The aim is to find the share of S replaced by Te at which AlAgS2 (P3m1) has a lattice parameter a of 3.60 Å, to within 0.01 Å. The runs use HSE06 in the unnamed plane-wave code. Only the settings 0, 2.78, 5.56 and 12.5 % are available, so the search is limited to these values.

The first run, at 0 %, gives 3.52 Å. The value from the first run, made at the extreme setting, is too low. With only one direction left, we take 2.78 % next. The result is 3.54 Å.

Following a straight line through the two latest results, the target should lie near 11.1 %. The run at 12.5 %, the nearest setting, gives 3.60 Å. This meets the target of 3.60 Å within the tolerance. The search is complete.